Which of 17 crystals of space group Cm had an effective hole mass of 0.840 mₑ, within 0.040 mₑ? To find out, we calculated the effective hole mass of one candidate at a time, using r2SCAN in GPAW 26.7.0.

For each candidate, the minimum direct gap was available from earlier calculations, and we gathered these values into the table below.

```
candidate,minimum direct gap (eV)
Si11Ge,0.849
Cd4Te3S,0.813
AlIn3B2N6,1.012
Zn2CdHgTe4,0.854
Hf2Ti2SeS7,0.324
MgZn3O4,1.819
ScIn3N4,1.025
Y2In3BN6,1.085
AlGaIn4As6,0.462
NaLiY2Te4,1.392
Nb2O5,3.171
AlGaIn2Sb2As2,0.381
YScAlN3,1.346
Al3Ga3Sb4As2,0.786
Ge5Te4S,0.794
MgZn4CdO6,1.109
Cd6TeSe5,0.823
```

Among crystals of space group Cm, a larger minimum direct gap had mostly gone together with a larger effective hole mass in earlier results. This pattern helped us decide which candidate to try.

1. We began with Nb2O5 and obtained an effective hole mass of 1.976 mₑ.
2. The last value was too high, so we looked for a smaller minimum direct gap. With 1.392 eV, NaLiY2Te4 fit, and it gave 0.339 mₑ.
3. From a linear estimate through the last two points, the target lay near a minimum direct gap of 1.936 eV. The nearest candidate left was MgZn3O4, with 1.819 eV. Its result was 0.825 mₑ.

That was close enough, and we had found the crystal we were after.